We want to find the strain along [001] under uniaxial stress at which the transverse strain of MgScNO (P4/mmm) comes to 0.527 %, to within 0.050 %, using LDA calculations in GPAW 26.7.0. We can run the calculation at -2.4, -1.2, +1.2 and +2.4 %, but not at settings between these values.

A first run at +2.4 % yields -0.500 %. Our current value was too low. Physics helps here: a crystal that is stretched in one direction usually shrinks across it. That fixes the side of the next setting, +1.2 %, and the run there gave -0.258 %. A linear estimate from the two most recent runs gives about -2.7 %. The nearest available setting is -2.4 %, which yields 0.559 %. This result is inside the tolerance, so the search is complete.